You wanted to know at which biaxial strain in the (001) plane NiGe (Pnma) has a volume per atom of 13.09 Å³, to within 0.02 Å³. I ran r2SCAN in the unnamed code at several settings to find out. Only -3, -2, -1 and 0 % are available as settings for these runs.

I started at -3 %, which gave 12.98 Å³. With the current value too low, and given that stretching a crystal usually gives it more volume, the sensible next step was -1 %. It produced 13.19 Å³. Drawing a straight line through the last two results puts the target near -2.0 %, so I went to the closest setting, -2 %, and got 13.09 Å³. This lands close enough to the target of 13.09 Å³, and the search ended after three runs.